Sought: one of 14 crystals that contain oxygen with a cohesive energy of 4.8 eV/atom, within 0.1 eV/atom. Candidates are calculated one at a time with PBEsol in the unnamed plane-wave code.

Each candidate is listed with its known mean atomic mass:

| candidate | mean atomic mass (u) |
|---|---|
| Li2O (antifluorite) | 9.96 |
| Ta2O5 (Cmmm) | 63.13 |
| BaScO2F (P4/mmm) | 46.66 |
| ScOF (P4/nmm) | 26.65 |
| ScAlMgO4 (R3m) | 22.89 |
| ZrSiO (P4/nmm) | 45.10 |
| HfSiO4 (I4_1/amd) | 45.10 |
| BaTaO3 (Pm-3m) | 73.26 |
| ScOF (P2_1/c) | 26.65 |
| Ta2O5 (C2/m) | 63.13 |
| TiO2 (P2_1/c) | 26.62 |
| TeO2 (P2_12_12_1) | 53.20 |
| Hf2N2O (C2/m) | 80.20 |
| TiOF2 (P4_2/mmc) | 25.47 |

For crystals that contain oxygen, earlier results link a higher mean atomic mass to a higher cohesive energy in most cases. The choice follows this rule. ScOF (P4/nmm) is calculated first and gives 6.8 eV/atom. The value lies above the target, so Li2O is chosen for its lower mean atomic mass, 9.96 u. It yields 4.1 eV/atom. The value lies below the target, so ScAlMgO4 is chosen for its higher mean atomic mass, 22.89 u. It yields 6.5 eV/atom. The search ended without a match. From the results and the search rule, the wanted crystal should have a mean atomic mass between 9.96 u and 22.89 u, but no untried candidate falls in that range. The closest result was that of Li2O, at 4.1 eV/atom.